**On the share of Al replaced by Ga needed for a given electronic permittivity in AlP (zinc blende)**

Which share of Al replaced by Ga gives AlP (zinc blende) an electronic permittivity of 9.3, within 0.1, is determined here by calculations with PBE in VASP. Runs could be performed at 0, 25, 50, 75 and 100 % and at no other settings.

A first calculation at 100 % gives 10.6.

With the first run placed at the extreme end of the range and its result too high, the search could only move in one direction. 75 % was therefore tried next, giving 10.0.

A straight line through the last two runs reaches the target at about 46 %. The nearest available setting is 50 %, which gives 9.3.

The result falls within the tolerance, which concluded the search.

The runs described above are collected in the table below, in the order in which they were carried out.

\begin{tabular}{lr}
\hline
share replaced (\%) & electronic relative permittivity \\
\hline
100 & 10.6 \\
75 & 10.0 \\
50 & 9.3 \\
\hline
\end{tabular}